For LaYO3 (P3m1), the pressure is changed until the density comes to 6.35 g/cm³, within 0.05 g/cm³. Method: CHGNet 0.3.0+D3(BJ). Program: the chgnet package. Runs are available only at 0, 5, 10 and 20 GPa.

At 0 GPa, the first run gives 6.13 g/cm³. Current value: too low. It is known that pressure raises the density. That points to 5 GPa, which gives 6.34 g/cm³. This is within the tolerance. The search ends.